# Search among crystals that contain niobium for a chosen formation energy

The question here is which of 13 crystals that contain niobium has a formation energy of -2.46 eV/atom, within 0.10 eV/atom. The formation energy was calculated with r2SCAN in VASP 6.6.1, for one candidate at a time.

For each candidate, the volume per atom is already known from earlier calculations, as listed below.

```
candidate          volume per atom (Å³)
Ti9Nb (P-6m2)                    17.414
LaNbS4 (C2/c)                    23.575
TiNb3O8 (Immm)                   11.452
NbCu3Te4 (I-42m)                 27.003
KNb2CuO6 (R32)                   11.891
Hf3Nb5C8 (Amm2)                  11.654
TaNb2In (P2/m)                   19.407
Nb2RuN3 (P-3m1)                  10.356
Nb15In (Pm-3m)                   18.196
NbW3Si7Ge (Cm)                   13.899
NbRuO4 (Cmmm)                    11.200
TaNb4W2Mo3 (Amm2)                16.786
Zr2Nb3N5 (R-3m)                  11.238
```

In earlier results for crystals that contain niobium, the volume per atom and the formation energy mostly rise together, so that a larger volume per atom goes with a higher formation energy. We use this to pick candidates. For the first candidate, TiNb3O8, the calculation yields a formation energy of -2.95 eV/atom. This is below the target, so we turned to NbW3Si7Ge, whose volume per atom of 13.899 Å³ is larger. Its result is -0.29 eV/atom. Fitting a straight line to the last two results gives a volume per atom of about 11.903 Å³ for the target. The next candidate is KNb2CuO6 (11.891 Å³), the nearest one remaining, which gives -2.41 eV/atom. This crystal therefore meets the requirement, and no further candidates need to be calculated.